### Tuning the lattice parameter c of BiSbN2Cl2 (Cmmm) by pressure

Calculations with PBE in VASP are used to find the pressure at which the lattice parameter c of BiSbN2Cl2 (Cmmm) comes to 3.21 Å, to within 0.01 Å. Calculations are available only at 0, 1.5, 3 and 4.5 GPa.

The search begins at 0 GPa, where the result is 3.26 Å. Pressure usually shortens the lattice parameters, as is known. As the value so far is too high, the search continues with 3 GPa, which produces 3.23 Å. A straight line through the two most recent results suggests the target near 5.0 GPa. The closest available setting is at 4.5 GPa, and there the value is 3.21 Å. This is within the tolerance of the target, and the search ends here.

For reference, all runs are collected in the table below in chronological order.

| pressure (GPa) | c (Å) |
|---|---|
| 0 | 3.26 |
| 3 | 3.23 |
| 4.5 | 3.21 |